**Screening crystals of the NiAs type for a given Young's modulus**

Target: a Young's modulus of 176.60 GPa, within 4.00 GPa. Candidates: 13 crystals of the NiAs type. Method: PET-OMAD-S in UPET, one candidate per run.

Known values of the mean nearest-neighbour distance, from previous calculations, for all candidates:

```
candidate  mean nearest-neighbour distance (Å)
CoSb                                      2.56
PtBi                                      2.81
ScTe                                      2.91
MgS                                       2.60
YTe                                       3.06
VP                                        2.37
IrPb                                      2.77
PtPb                                      2.79
InN                                       2.35
CoBi                                      2.64
AlRh                                      2.54
PdGe                                      2.55
SiGe                                      2.60
```

Among crystals of the NiAs type, a larger mean nearest-neighbour distance has mostly gone with a lower Young's modulus in earlier results. The search uses this as a guide. The calculation for IrPb comes first and yields 109.76 GPa. Below target, so the next candidate is CoSb, with a smaller mean nearest-neighbour distance of 2.56 Å. It gives 177.34 GPa. This crystal is the one sought, and the search stops after two runs.